At which strain along [010] under uniaxial stress does the band gap of MgGeO3 (Cmcm) come to 8.20 eV, within 0.01 eV? We answer this with r2SCAN50 runs in VASP. The structures come from an earlier relaxation with r2SCAN, a different method from the one used here. We can run the calculations only at 0, +0.75, +1.5 and +2.25 %.

Starting point 0 %. Result: 8.36 eV. The first run sits at an end of the available settings and comes out too high. That leaves settings on one side only. Next is +1.5 %, which gives 8.26 eV. We fit a straight line to the last two runs, which hits the target near +2.40 %. The run at +2.25 %, closest to that, gives 8.20 eV. This is within the tolerance, so the search stops here.